## Locating a given longitudinal speed of sound among crystals that contain cobalt

Among 10 crystals that contain cobalt, a crystal with a longitudinal speed of sound of 6.739 km/s, to within 0.080 km/s, was sought. Candidates were calculated one after another with PBEsol, using the unnamed code. For each candidate, the mean nearest-neighbour distance obtained in earlier calculations is listed in the table that follows.

\begin{tabular}{lr}
\hline
candidate & mean nearest-neighbour distance (Å) \\
\hline
NbV5CoRh (Pmm2) & 2.402 \\
Al4Co2AgRu (I4/mmm) & 2.477 \\
Sc3CoCu2 (P-3m1) & 2.702 \\
Co2AuSn (P4/mmm) & 2.662 \\
Nb3Co2Cu (P4/mmm) & 2.645 \\
FeCo2Pb (Heusler) & 2.603 \\
Li3Co4Ni2Ge3 (Imm2) & 2.384 \\
Al4CoNi3 (Im-3m) & 2.472 \\
CoNi2Mo2Si4 (P3m1) & 2.327 \\
Al4Co2CuRu (I4/mmm) & 2.453 \\
\hline
\end{tabular}

Among crystals that contain cobalt, a larger mean nearest-neighbour distance had been found mostly to go with a lower longitudinal speed of sound in earlier results. The search made use of this trend.

1. The first calculation, for Nb3Co2Cu, yielded 5.509 km/s.
2. The value lay below the target, so the search moved to a smaller mean nearest-neighbour distance. For Al4Co2AgRu, with 2.477 Å, the calculation gave 6.564 km/s.
3. A linear estimate based on the last two results gave a mean nearest-neighbour distance of about 2.449 Å. The candidate Al4Co2CuRu, with 2.453 Å, was closest and resulted in 6.936 km/s.
4. By a linear estimate from the two latest results, the target corresponds to a mean nearest-neighbour distance of about 2.466 Å. The closest remaining candidate, Al4CoNi3 at 2.472 Å, yielded 6.690 km/s.

The value agreed with the target of 6.739 km/s, so this crystal was taken as the one sought.